Tuning the mean nearest-neighbour distance of AlCo (CsCl type) through the pressure

The question was which pressure brings the mean nearest-neighbour distance of AlCo (CsCl type) to 2.4606 Å, give or take 0.0020 Å. I answered it with PBE runs in SIESTA 5.4.2. The calculations can only be done at 0, 3, 6 and 12 GPa, so those are the values to pick from.

The first run, at 0 GPa, gave 2.4740 Å. So far the value is too high. Since pressure usually brings the atoms closer together, the next setting should be 3 GPa. It gives 2.4605 Å.

This lies within the tolerance of the target. The search took two runs. Interpolating between runs, exactly 2.4606 Å would be reached at about 2.98 GPa.